Goal: find the biaxial strain in the (0001) plane at which the band gap of GaN (wurtzite) reaches 1.84 eV, within 0.02 eV. We run LDA+SOC calculations in GPAW 26.7.0. We take structures that were relaxed beforehand with PBEsol, not with the method of these calculations. The only settings we can calculate are 0, +0.8, +1.6 and +2.4 %.

The run at 0 % gives 2.08 eV.

The first run sits at an end of the available settings and comes out too high. That leaves settings on one side only. Next is +0.8 %, which gives 2.01 eV.

The linear estimate from the last two runs points to +2.74 %. We run at +2.4 %, the closest setting we have, and get 1.77 eV.

From the last two runs a straight line gives roughly +1.93 %. We take +1.6 % as the nearest setting. Result: 1.89 eV.

Between the neighbouring settings +1.6 % and +2.4 %, the result passes 1.84 eV, but neither run lands within the tolerance. The closest setting is +1.6 % with 1.89 eV. A linear estimate places the target at roughly +1.93 %.